The volume per atom of TaNbN (Cm) depends on the biaxial strain in the (001) plane. Which biaxial strain in the (001) plane gives 13.45 Å³, within 0.02 Å³? PBE calculations in SIESTA 5.4.2 are used to find out. Runs are available only at -1.6, -0.8, 0, +0.8 and +1.6 %.

At +1.6 %, the first run gives 13.80 Å³. The value is too high, and stretching a crystal usually gives it more volume. So 0 % comes next. It gives 13.56 Å³. The last two runs, joined by a straight line, point to about -0.73 %. The closest available setting is -0.8 %, which gives 13.44 Å³. This is within the tolerance. The search ends.